In this exercise, we look for the strain along [110] under uniaxial stress at which WSiGe (I4mm) has a density of 11.11 g/cm³, to within 0.01 g/cm³. The calculations use PET-OMat-S in UPET. You can only run the calculation at the following settings: -3.6, -2.4, -1.2 and 0 %.

At −2.4 %, the first calculation gives 11.02 g/cm³.

At this point the result is too low, and stretching a crystal usually lowers its density. The search therefore continues with −3.6 %, which yields 11.11 g/cm³.

This lies within the tolerance of the target, so no further runs are needed.